To find the strain along [100] under uniaxial stress at which TiTa2NbO8 (Immm) has a volume per atom of 11.495 Å³, within 0.005 Å³, a series of PBEsol calculations was run in VASP 6.6.1. Runs can be performed at 0, +1, +2 and +3 %, and at no settings in between.

A first calculation at 0 % returns 11.402 Å³. At this point the result is too low. It is known that stretching a crystal usually gives it more volume. This points the search toward +2 %, where the value is 11.463 Å³.

A straight line through the last two runs reaches the target at about +3.0 %. The nearest available setting is +3 %, which gives 11.493 Å³. That value is close enough to the target of 11.495 Å³, and no further runs are needed.